## Search over biaxial strain in the (001) plane for a target volume per atom in V3Si (Pm-3n)

Objective: a volume per atom of 13.107 Å³ ± 0.030 Å³ for V3Si (Pm-3n), reached by adjusting the biaxial strain in the (001) plane. Method: PBE, run in VASP 6.6.1. No settings other than -2, -1, 0, +1 and +2 % can be run.

The first run, at 0 %, gives 12.998 Å³. Status: the value is too low. It is known that stretching a crystal usually gives it more volume. Setting +2 % lies on the side this indicates, and its result is 13.272 Å³.

The last two runs, joined by a straight line, point to roughly +0.8 %. Run at +1 %: 13.115 Å³. The search ends here, since the result is close enough to the target. Total: three runs.